# Going through crystals that contain caesium for one with the wanted maximum zone-centre phonon frequency without LO shift

Which of these 8 crystals that contain caesium has a maximum zone-centre phonon frequency without LO shift of 130.86 cm⁻¹, give or take 8.00 cm⁻¹? We work through them one by one with r2SCAN runs in GPAW 26.7.0. Below is the mean nearest-neighbour distance per candidate, as found in earlier calculations.

```
candidate,mean nearest-neighbour distance (Å)
CsCdCl3 (cubic perovskite),2.84
Cs2IBr (Heusler),3.88
Cs2LiYCl6 (Fm-3m),2.83
CsNaHI (P4mm),2.70
CsKMgS2 (P-4m2),2.89
CsNa2As (Heusler),3.34
CsGeBr3 (cubic perovskite),3.01
Cs2LiLuCl6 (Fm-3m),2.81
```

For crystals that contain caesium, past results show mean nearest-neighbour distance and maximum zone-centre phonon frequency without LO shift mostly moving in opposite directions: a larger mean nearest-neighbour distance, a lower maximum zone-centre phonon frequency without LO shift. That steers the search.

1. Run 1 is CsNaHI, and the maximum zone-centre phonon frequency without LO shift comes out as 774.34 cm⁻¹.
2. Too high, so we chose Cs2IBr, with a larger mean nearest-neighbour distance of 3.88 Å. It gives 69.96 cm⁻¹.
3. That falls short. Trying a smaller mean nearest-neighbour distance with CsNa2As (3.34 Å) gives 134.03 cm⁻¹.

That matches 130.86 cm⁻¹ within the tolerance, so this is our crystal.